Target: a formation energy of −0.4107 eV/atom, within 0.1000 eV/atom, among 11 crystals of four elements. Each candidate is calculated in turn with AM05 in SIESTA. The candidates and their volume per atom, taken from earlier calculations:

| candidate | structure | volume per atom (Å³) |
|---|---|---|
| NaGa2AgTe4 | I-4 | 32.7 |
| Ti3Ta3Si2C4 | P3m1 | 12.2 |
| TaNb2CN2 | Cm | 10.8 |
| Al6Ni3Rh2Ru | Pmm2 | 12.5 |
| Li3LaBiP | P3m1 | 20.7 |
| Sr2ZrSnO6 | P4/mmm | 13.9 |
| Al3Ga3Sb2As4 | Cm | 25.1 |
| Ta2NbCN2 | P-6m2 | 10.8 |
| NaAl2AgTe4 | I-4 | 32.5 |
| Ba2TiNbO6 | P4/mmm | 13.2 |
| ZrHfTi2N4 | P2/m | 10.5 |

The choice was guided by earlier results for crystals of four elements: where the volume per atom is larger, the formation energy is mostly higher as well.

1. For Sr2ZrSnO6, taken first, the formation energy is −2.7992 eV/atom.
2. Below target, so the next candidate has a larger volume per atom: NaGa2AgTe4 at 32.7 Å³, giving −0.3689 eV/atom.

This crystal matches the target, so the search is stopped. Total: two runs.